Selecting from crystals that contain nitrogen by minimum direct gap

Calculations with r2SCAN in VASP 6.6.1 are run on 12 crystals that contain nitrogen in turn. The aim is a minimum direct gap of 3.972 eV. The tolerance is 0.100 eV. The structures used here come from a prior relaxation with PBE. Each candidate's mean atomic mass is available before the search starts. The values are as follows.

| candidate | mean atomic mass (u) |
|---|---|
| B4As3N (Pmm2) | 35.3 |
| Al2GaBN4 (Cm) | 23.8 |
| ScBN2 (R3m) | 20.9 |
| Hf2Ga2InN5 (R-3m) | 68.1 |
| GaInBN3 (P3m1) | 39.6 |
| Al3InN4 (Cm) | 31.5 |
| Sc4AlN5 (C2/m) | 27.7 |
| Al2Ga3In3N8 (P3m1) | 45.0 |
| Sc3AlGa2N6 (P3m1) | 32.1 |
| AlIn5N6 (P3m1) | 57.1 |
| ScInN2 (C2/m) | 46.9 |
| Si3N4 (Fd-3m) | 20.0 |

For crystals that contain nitrogen, earlier results show a trend. Where the mean atomic mass is higher, the minimum direct gap is mostly smaller. The choice of candidates follows this trend.

The search starts with Al3InN4. The result is 2.625 eV. The value is too low. Si3N4 is calculated next, because its mean atomic mass of 20.0 u is lower. The result is 3.959 eV. Its result matches the target of 3.972 eV within the tolerance. This crystal is the one sought.